Which of 11 crystals of space group I-4m2 has a volume per atom of 26.25 Å³, within 0.60 Å³? The volume per atom is calculated with PET-OMAD-S in UPET for one candidate at a time. For all candidates, the mean atomic mass is already available, as listed below.

```json
[
  {"candidate": "Hf2SiSnO8", "mean atomic mass (u)": 52.6},
  {"candidate": "LuYP2O8", "mean atomic mass (u)": 37.8},
  {"candidate": "PtSi", "mean atomic mass (u)": 111.6},
  {"candidate": "GaInSbAs", "mean atomic mass (u)": 95.3},
  {"candidate": "In2GeTe2S2", "mean atomic mass (u)": 88.8},
  {"candidate": "Zn8Te4SeS3", "mean atomic mass (u)": 75.5},
  {"candidate": "GaIn2P3", "mean atomic mass (u)": 65.4},
  {"candidate": "RuMoN", "mean atomic mass (u)": 70.3},
  {"candidate": "AlIn2P3", "mean atomic mass (u)": 58.3},
  {"candidate": "Si5C", "mean atomic mass (u)": 25.4},
  {"candidate": "In2CuAsSe2", "mean atomic mass (u)": 87.7}
]
```

Among crystals of space group I-4m2, a higher mean atomic mass mostly goes with a larger volume per atom, according to earlier results. The search makes use of this.

Starting with In2CuAsSe2, the volume per atom is found to be 25.44 Å³. This result is too low, so the next candidate has a higher mean atomic mass: In2GeTe2S2, with 88.8 u. It gives 25.84 Å³. This crystal fulfils the condition, which concludes the search.